We look for a crystal with a band gap of 0.259 eV, give or take 0.060 eV, among 15 crystals that contain arsenic. The band gap is computed for one candidate after another, with vdW-DF-C09 in SIESTA. All calculations start from structures relaxed with PBEsol. We already have the mean atomic mass for all candidates, as listed below.

| candidate | structure | mean atomic mass (u) |
|---|---|---|
| AlInAs2 | Pmc2_1 | 73 |
| Al8SbAs7 | Pm | 54 |
| Al5InAs6 | Pmm2 | 58 |
| LuAgAs4O12 | P-1 | 43 |
| SrMg2As2 | P-3m1 | 57 |
| Al4AsP3 | Pmm2 | 34 |
| In2AsN | P4/mmm | 80 |
| AlGa3AsP3 | R3m | 50 |
| Al4AsP3 | Pm | 34 |
| ZrHfAs4 | Pmn2_1 | 95 |
| InAs | rock salt | 95 |
| SrCd2As2 | P-3m1 | 92 |
| Al5GaAs6 | Pmm2 | 55 |
| GaIn2As3 | Cmcm | 87 |
| Ga5In3As8 | Pm | 81 |

In earlier results for crystals that contain arsenic, the ones whose mean atomic mass is higher mostly have a band gap that is smaller, so the mean atomic mass is a useful guide here.

First up is AlGa3AsP3, with a band gap of 1.434 eV.

The value lies above the target, and SrCd2As2, whose mean atomic mass of 92 u is higher, is tried next. The result is 0.239 eV.

With that, the crystal we were after is found, after two runs.